### Which strain along [001] under uniaxial stress gives the wanted density for Nb2V2CN3 (Imm2)

The density of Nb2V2CN3 (Imm2) should come to 7.14 g/cm³, within 0.01 g/cm³. I search over the strain along [001] under uniaxial stress, with PET-MAD-S 1.6 in UPET. Runs are possible at -3, -1.5, 0, +1.5 and +3 % only.

Starting point +3 %. Result: 7.01 g/cm³. So far the result is too low. I know that stretching a crystal usually lowers its density. That points to 0 %, and there I got 7.15 g/cm³. This is close enough to 7.14 g/cm³. The search ends after two runs. If interpolated between runs, 7.14 g/cm³ falls at about +0.21 %.